## Tuning the density of Ge (diamond) by pressure

This search seeks the pressure for which Ge (diamond) has a density of 5.44 g/cm³, with a tolerance of 0.01 g/cm³. Each run is an SCAN calculation performed in VASP. Within this study, a crystal can be evaluated at 0, 1, 2 and 4 GPa only.

At 0 GPa, the initial calculation yields 5.32 g/cm³.
The result up to this point is too low. Given that pressure raises the density, the setting 2 GPa is examined next. It gives 5.44 g/cm³.
With 5.44 g/cm³ at 2 GPa, the target of 5.44 g/cm³ is met. The search required two runs.